**Searching crystals of 5 elements for a chosen band gap**

Using r2SCAN0 in VASP, we will calculate the band gap of 12 crystals of 5 elements one by one until we find one at 5.065 eV, allowing a deviation of 0.100 eV. For the geometry, the structures were taken as relaxed earlier with PBE.

We already know the mean atomic mass of all candidates. It is listed below.

```
candidate      structure  mean atomic mass (u)
Cs2AgAuI3Cl3        Amm2                   106
Ti2PdPtSiGe        P-4m2                    83
ScBiSb2Te3Se3         Pm                   112
YScAlInN4           P2/m                    41
BaSrTiSnO6          Pmmm                    49
BaSrHfTiO6            Cm                    55
Cu2AgTeS3Cl           Cm                    62
YScAlBiO6             R3                    47
BaMgBO3F             P-6                    34
SiGe3C2S2O2           P1                    37
SrZrHfSnO6           R3m                    57
Cs2AgAuI3Cl3        Fmm2                   106
```

Earlier results for crystals of 5 elements show that those with a higher mean atomic mass mostly have a smaller band gap. We can use this to guide the choice. Starting with Cs2AgAuI3Cl3 (Amm2), the calculation yields 1.874 eV. This is too low, so a crystal with a lower mean atomic mass is taken next: BaSrTiSnO6, with 49 u. It gives 5.017 eV. This crystal matches the target, which ends the search after two runs.